# Matching a wanted band gap within crystals that contain tellurium

The aim is to find which of 10 crystals that contain tellurium has a band gap of 0.658 eV to within 0.060 eV. Candidates are taken one at a time and calculated with r2SCAN+SOC in the unnamed plane-wave code. We start from the known mean atomic mass of each candidate, listed here.

```json
[
  {"candidate": "In2TeS2", "structure": "Cc", "mean atomic mass (u)": 84.27},
  {"candidate": "MgPb5Te3Se3", "structure": "P3m1", "mean atomic mass (u)": 140.00},
  {"candidate": "CaZnTe2", "structure": "P-31m", "mean atomic mass (u)": 90.16},
  {"candidate": "MgZnTe2", "structure": "P-31m", "mean atomic mass (u)": 86.22},
  {"candidate": "TlCuTe2", "structure": "I-42d", "mean atomic mass (u)": 130.78},
  {"candidate": "Zn6Te3Se2S", "structure": "P31m", "mean atomic mass (u)": 80.42},
  {"candidate": "TlAgTe", "structure": "Pnma", "mean atomic mass (u)": 146.62},
  {"candidate": "ZnBeTe2", "structure": "I-42d", "mean atomic mass (u)": 82.40},
  {"candidate": "ZrCdCu2Te4", "structure": "Aem2", "mean atomic mass (u)": 105.14},
  {"candidate": "Hg2TeSe", "structure": "R3m", "mean atomic mass (u)": 151.94}
]
```

In crystals that contain tellurium, as earlier results show, the band gap mostly decreases as the mean atomic mass becomes higher. This served as our guide in the search. The first candidate is TlCuTe2, and its band gap comes out as 0.000 eV. Since the value is too low, the next choice is ZrCdCu2Te4, with a lower mean atomic mass of 105.14 u. Its result is 0.000 eV. The last result falls short, so we go to Zn6Te3Se2S, where the mean atomic mass is lower (80.42 u). The calculation gives 0.663 eV. Since this crystal meets the target, we stop here.